Finding the biaxial strain in the (001) plane that gives Cu3AsS4 (Pmn2_1) a chosen mean nearest-neighbour distance

The biaxial strain in the (001) plane is adjusted until the mean nearest-neighbour distance of Cu3AsS4 (Pmn2_1) lies within 0.001 Å of 2.270 Å. Each run uses PET-MAD-S 1.6 as implemented in UPET. The search is restricted to -1.6, -0.8, 0, +0.8 and +1.6 %, since runs are possible at these settings alone.

The first run, at 0 %, gives 2.262 Å.

The value obtained so far was too low. It is known that stretching a crystal usually moves its atoms apart. The next run therefore used +0.8 %, on the side this points to. It gave 2.269 Å.

With this result, the target of 2.270 Å is met within the tolerance. The search is complete.